At which strain along [001] under uniaxial stress does the mean nearest-neighbour distance of YZrHf2 (Pmm2) reach 3.2042 Å, within 0.0007 Å? PET-MAD-S 1.6 calculations in UPET 0.3.1 are used to find out. Runs are available only at 0, +1.2, +2.4 and +3.6 %.

Run 1 at 0 %: 3.2111 Å.

A run at one limit of the range gave a value that is too high. The search can only move inward from there. Next comes +2.4 %, with a result of 3.2038 Å.

The value falls inside the tolerance, and the search ends here.

Interpolation gives about +2.27 % as the setting for exactly 3.2042 Å.